### The longitudinal speed of sound of crystals of space group I-42d: looking for a match

Among 8 crystals of space group I-42d, the search is for a crystal with a longitudinal speed of sound of 6.84 km/s, allowing 0.10 km/s. Each candidate's longitudinal speed of sound is computed in turn with PET-OMAD-S+D3(BJ) in UPET. The candidates are listed below together with their mean atomic mass, which is known beforehand.

```
candidate	mean atomic mass (u)
ZnGeSb2	95
MgSnN2	43
Hf2SiN4	63
InCuTe2	108
Be2SeS	32
MgGeN2	31
Zr2SiN4	38
GaAlSb2	85
```

In crystals of space group I-42d, as earlier calculations show, a higher mean atomic mass mostly coincides with a lower longitudinal speed of sound. The search takes this tendency as its guide. The search starts with MgSnN2, which gives 6.37 km/s. Since the value is too low, the next candidate should have a lower mean atomic mass. Be2SeS, with 32 u, gives 6.84 km/s. The result identifies this crystal as the one sought, which concludes the search.